A search is made among 11 crystals that contain aluminium for a band gap of 3.26 eV, within 0.10 eV. One candidate at a time is calculated, with r2SCAN in VASP 6.6.1. Values of mean nearest-neighbour distance from earlier calculations are given for each candidate in the table below.

| candidate | mean nearest-neighbour distance (Å) |
|---|---|
| Ti2Al3C4 (P6_3/mmc) | 2.040 |
| TaAlSiGeO8 (I-4m2) | 1.727 |
| SrAl2InAs (P3m1) | 2.790 |
| TiAlN (I-4m2) | 2.022 |
| Al4Sb3P (P-43m) | 2.523 |
| AlPt2Mo (Pmm2) | 2.691 |
| AlCd2AgS4 (I-42m) | 2.369 |
| MgAlIn3CdS8 (R3m) | 2.496 |
| MgAl2Ga (I-4m2) | 2.897 |
| Al2GaP3 (Imm2) | 2.366 |
| Al4Cu2AsPSe4 (C222) | 2.396 |

Previous results for crystals that contain aluminium indicate that a larger mean nearest-neighbour distance mostly comes with a smaller band gap. Candidates were chosen with this in mind.

The search starts with SrAl2InAs, for which a band gap of 0.00 eV is obtained. The value lies below the target. A smaller mean nearest-neighbour distance is therefore sought, and TiAlN, at 2.022 Å, gives 0.00 eV. Since the last value falls short of the target, a candidate with a smaller mean nearest-neighbour distance is chosen. TaAlSiGeO8 (1.727 Å) gives 4.27 eV. The search is closed with no result. The results and the guiding rule place the mean nearest-neighbour distance of the wanted crystal between 1.727 Å and 2.022 Å. None of the candidates not yet tried has a mean nearest-neighbour distance in that range. The closest was TaAlSiGeO8, with 4.27 eV.